We want the biaxial strain in the (001) plane at which the volume per atom of TaNbP2 (Pmm2) reaches 15.521 Å³, within 0.020 Å³, and we find it with PBEsol calculations in GPAW. Here the calculations cover -3, -2, -1 and 0 % and no other settings.

We start at −1 % and get 15.359 Å³.

Right now we are too low. Here the physics helps: stretching a crystal usually gives it more volume. That points us to 0 %, which gives 15.520 Å³.

That falls inside the tolerance around the target, and we are done after two runs.